# Searching cadmium-doped crystals for a target substitution energy

Among 8 cadmium-doped crystals, the aim is to find one whose substitution energy equals 0.442 eV to within 0.070 eV. Candidates are calculated one after another with PET-MAD-S 1.6+D3(BJ) in UPET. Earlier calculations give the change in volume per atom of each candidate, listed in the following table.

```
candidate  crystal structure                      defect  change in volume (%)
GaBP2                    R3m  Cd-doped, cell of 28 atoms                   1.3
GaInSe2                   Pm  Cd-doped, cell of 32 atoms                   1.0
Al2GaP3                 P3m1  Cd-doped, cell of 24 atoms                   2.0
GaCuSe2                I-42d  Cd-doped, cell of 40 atoms                   1.8
InCuTe2                I-42d  Cd-doped, cell of 32 atoms                   2.3
Cu3PSe4               Pmn2_1  Cd-doped, cell of 32 atoms                   2.3
Ga3InSe3S               P3m1  Cd-doped, cell of 32 atoms                  -0.6
GaSb             zinc blende  Cd-doped, cell of 32 atoms                   1.0
```

Within cadmium-doped crystals, earlier results link a larger change in volume per atom to a smaller value of substitution energy in most cases. The candidates are chosen accordingly.

Starting with Cd-doped Ga3InSe3S, the substitution energy is found to be 0.689 eV.

Because the result is too high, Cd-doped GaInSe2 is calculated next. Its change in volume per atom of 1.0 % is larger, and it yields 0.427 eV.

The crystal therefore meets the requirement, and no further candidate is examined.